The target is a uniaxial stress of -0.809 GPa ± 0.060 GPa for Si (R-3). The strain along [0001] under uniaxial stress is varied, and each setting is evaluated with Stillinger-Weber in LAMMPS. Calculations are available only at -1, -0.5, +0.5 and +1 %.

The first run, at +0.5 %, gave 0.264 GPa. Because more stretching needs more tensile stress, a result that is too high indicates on which side the next setting lies. -0.5 % was therefore run, giving -0.369 GPa. A straight line through the last two runs reaches the target at about -1.20 %. The nearest available setting, -1 %, gave -0.790 GPa. The target of -0.809 GPa is thereby met within the tolerance, and the search was stopped.